We look for the biaxial strain in the (001) plane that brings the in-plane stress of W3MoO12 (Pmm2) to -3.51 GPa within 0.70 GPa, using r2SCAN in the unnamed plane-wave code. The set of possible settings consists of -1.6, -0.8, +0.8 and +1.6 % and nothing in between.

The first run, at +1.6 %, gives 7.09 GPa. We know that more stretching needs more tensile stress. With the current value too high, this points to +0.8 %, which yields 3.54 GPa. Through the last two results, a straight line hits the target near -0.79 %. At -0.8 %, the nearest setting we can use, we get -3.41 GPa. This matches the target -3.51 GPa within the tolerance, so no further run is needed. The search uses three runs.